Which of 12 crystals that contain aluminium reaches a band gap of 4.50 eV, within 0.20 eV? We answer this with vdW-DF in SIESTA, calculating one candidate at a time. Earlier calculations give the mean nearest-neighbour distance of each candidate, listed below.

| candidate | structure | mean nearest-neighbour distance (Å) |
|---|---|---|
| LaAlO3 | I4/mcm | 2.07 |
| AlCu | R-3m | 2.66 |
| Al3InO6 | R3 | 1.93 |
| ScAl2GaO6 | R3 | 1.94 |
| CaLiAlF6 | P312 | 1.94 |
| MgAl2O4 | Imma | 1.88 |
| ScAl2InO6 | Imm2 | 1.96 |
| TiNbAl2Ru4 | P4/mmm | 2.69 |
| Al3GaO6 | R3 | 1.90 |
| ScAlO3 | cubic perovskite | 1.99 |
| Al2CuAg | Cm | 2.69 |
| AlGaIn2Sb4 | Fmm2 | 2.80 |

In earlier results, crystals that contain aluminium whose mean nearest-neighbour distance is larger mostly show a band gap that is smaller. The choice of candidates relies on this.

1. AlGaIn2Sb4 comes first and gives a band gap of 0.00 eV.
2. Since the value is too low, we move to a smaller mean nearest-neighbour distance and calculate LaAlO3 (2.07 Å), which yields 3.64 eV.
3. A linear estimate from the last two results places the target near a mean nearest-neighbour distance of 1.90 Å. The closest remaining candidate is Al3GaO6, at 1.90 Å, which yields 4.28 eV.
4. That is too low, so the next candidate has a smaller mean nearest-neighbour distance: MgAl2O4, at 1.88 Å. It gives 4.56 eV.

The result falls within the tolerance of the target, so this crystal is the one sought, found after four runs.